Which of 9 films with (10-10) faces has a surface energy of 2.6 J/m², within 0.1 J/m²? To answer this, LDA calculations in CP2K 2026.2 were run for one candidate at a time.

For reference, the candidates' mean nearest-neighbour distances from earlier calculations were as follows.

| candidate | crystal structure | film | mean nearest-neighbour distance (Å) |
|---|---|---|---|
| MgTe(10-10) | NiAs type | 14.5 Å | 2.927 |
| NiSb(10-10) | NiAs type | 13.6 Å | 2.506 |
| ZnS(10-10) | P6_3mc | 10.9 Å | 2.223 |
| Zr(10-10) | hcp | 11.0 Å | 3.072 |
| CoSn(10-10) | P6/mmm | 6.0 Å | 2.486 |
| InN(10-10) | wurtzite | 6.1 Å | 2.058 |
| NiTe2(10-10) | CdI2 type | 10.0 Å | 2.505 |
| VMoN2(10-10) | P-3m1 | 4.8 Å | 1.998 |
| Si5SnC6(10-10) | P31m | 14.3 Å | 1.851 |

Earlier data on films with (10-10) faces linked a larger mean nearest-neighbour distance with a lower surface energy in most cases. This relation, limited to films with (10-10) faces, directed the search.

Candidate 1, CoSn(10-10), gave a surface energy of 1.8 J/m².

Below target, so the search moved to a smaller mean nearest-neighbour distance: InN(10-10) (2.058 Å) gave 1.4 J/m².

The rule of thumb failed for InN(10-10), whose result lay further from the target. The mean nearest-neighbour distance was therefore not the whole story, and the search proceeded. Since the value fell short of the target, Si5SnC6(10-10) was chosen for its smaller mean nearest-neighbour distance of 1.851 Å. Its result was 2.8 J/m².

From the last two points, a straight line gave about 1.881 Å for the mean nearest-neighbour distance at the target. VMoN2(10-10), with 1.998 Å, was nearest among those left and gave 2.7 J/m².

The match was found here, after four runs.